For HgZnTe2 (R3m), the biaxial strain in the (0001) plane giving a volume per atom of 34.0 Å³ within 0.1 Å³ is searched for, using rev-vdW-DF2 as implemented in CP2K. The settings considered here are restricted to 0, +1, +2 and +3 %.

The first run, at 0 %, yields 33.1 Å³. It is known that stretching a crystal usually gives it more volume. With the current value too low, the calculation was therefore repeated at +1 %, which yielded 33.6 Å³. From a straight line through the two most recent results, the target is expected at about +1.8 %. The run is made at +2 %, the nearest available setting, and gives 34.0 Å³. The result is therefore sufficiently close to the target of 34.0 Å³, and no further runs were needed.

In the table below, the runs are reproduced in the order in which they were made.

```
strain (%)  volume per atom (Å³)
0                           33.1
1                           33.6
2                           34.0
```